## LiTa2AgS6 (Cmmm): finding the right pressure for a target lattice parameter c

So for LiTa2AgS6 (Cmmm), we're looking for the pressure where the lattice parameter c comes out at 4.6992 Å, within 0.0020 Å. The runs are r2SCAN, done in VASP. We can't pick any setting we like. We can run at 0, 1.5, 3, 4.5 and 6 GPa, and only there.

First run: 0 GPa. Result: 4.7488 Å. Right now we are too high. Here is the physics: pressure usually shortens the lattice parameters. That points to 1.5 GPa. The result is 4.7351 Å.

Put a straight line through those two points. The target sits at roughly 5.4 GPa. We run 6 GPa, the nearest setting, and get 4.6992 Å. That is inside the tolerance. We end the search after three runs.